**Share of S replaced by Te and the lattice parameter a of InBiS3 (R3m)**

We search for the share of S replaced by Te that brings the lattice parameter a of InBiS3 (R3m) to 7.459 Å within 0.040 Å, using rVV10 in the unnamed code. The available runs cover 0, 33.3, 50, 83.3 and 100 % and no settings in between.

We start at 50 % and obtain 7.331 Å. That lies below the target. One run cannot show which way to move, so the next run goes to 100 % and gives 7.639 Å. The linear estimate from the last two runs puts the target near 71 %. We run the closest setting, 83.3 %, and get 7.469 Å. This is close enough to 7.459 Å to meet the tolerance, so no further runs follow.